Target mean nearest-neighbour distance of Ta2NbW2C5 (R-3m) by varying the pressure

Using the chgnet package and CHGNet 0.3.0, we sought the pressure at which the mean nearest-neighbour distance of Ta2NbW2C5 (R-3m) comes to 2.1898 Å, with a tolerance of 0.0010 Å. No setting other than 0, 2.5, 5, 7.5 and 10 GPa can be run.

Starting at 0 GPa, we obtain 2.2099 Å. The current value is too high. Pressure usually brings the atoms closer together, so 2.5 GPa is the next choice, and it gives 2.2053 Å.

From a straight line through the last two runs, the estimate is 10.9 GPa. The run at 10 GPa, nearest to it, gives 2.1898 Å. The target, 2.1898 Å, is met within tolerance, and the search ends.

Every run, listed in the order it was made:

\begin{tabular}{lr}
\hline
pressure (GPa) & mean nearest-neighbour distance (Å) \\
\hline
0 & 2.2099 \\
2.5 & 2.2053 \\
10 & 2.1898 \\
\hline
\end{tabular}